# Finding a target density among crystals that contain sulfur

This section looks for a density of 8.84 g/cm³, within 0.09 g/cm³, among 12 crystals that contain sulfur. We compute the density of each candidate separately, with MACE-MPA-0 in MACE. We already know the mean atomic mass of every candidate. The values are listed here.

| candidate | mean atomic mass (u) |
|---|---|
| CaCu2S2 (P-3m1) | 46.26 |
| ZrSn3S8 (R-3m) | 58.65 |
| LiTa2AgS6 (Cmmm) | 66.91 |
| VCrS4 (I-4) | 38.53 |
| Ge2SeS (Pmmn) | 64.07 |
| MgPbS2 (P-4m2) | 73.91 |
| ZrWS2 (Pmm2) | 84.80 |
| Cd4PbS5 (C2/m) | 81.71 |
| Zn5HgSe3S3 (P3m1) | 71.72 |
| AlAgS2 (R-3m) | 49.74 |
| BaGeSO2 (P4/mmm) | 54.80 |
| V4GaS8 (F-43m) | 40.77 |

Among crystals that contain sulfur, earlier results link a higher mean atomic mass to a higher density in most cases. This guides the search.

1. For CaCu2S2, the first candidate, the density is 4.37 g/cm³.
2. This lies below the target. We therefore try ZrWS2, whose mean atomic mass is higher, at 84.80 u. Its result is 8.83 g/cm³.

This is the crystal that was sought.